# Finding the share of Hf replaced by Zr at which HfN (rock salt) reaches a target density

At which share of Hf replaced by Zr does the density of HfN (rock salt) reach 12.2 g/cm³, within 0.3 g/cm³? This section answers the question with r2SCAN calculations in VASP. Calculations are available only at 0, 25, 50, 75 and 100 %.

The first run, at 75 %, gives 8.8 g/cm³.

This is too low, and a single run does not show which direction raises it, so a second run is made at 25 %. It gives 12.2 g/cm³.

The value falls within the tolerance, which ends the search after two runs.